For Al2B2SbN3 (P3m1), the pressure is varied until the density comes within 0.02 g/cm³ of 4.95 g/cm³, with each setting calculated in UPET at the PET-OMAD-S level. No setting other than 0, 5, 10, 15 and 20 GPa can be used in a run.

Starting at 0 GPa, the first result is 4.47 g/cm³. So far the result is too low. It is known that pressure raises the density. The search is therefore moved to 5 GPa, and 4.59 g/cm³ is obtained. A straight line through the last two runs reaches the target at about 20.0 GPa. The nearest available setting, 20 GPa, is used next and gives 4.94 g/cm³. The search therefore ends, the target of 4.95 g/cm³ having been reached within the tolerance after three runs.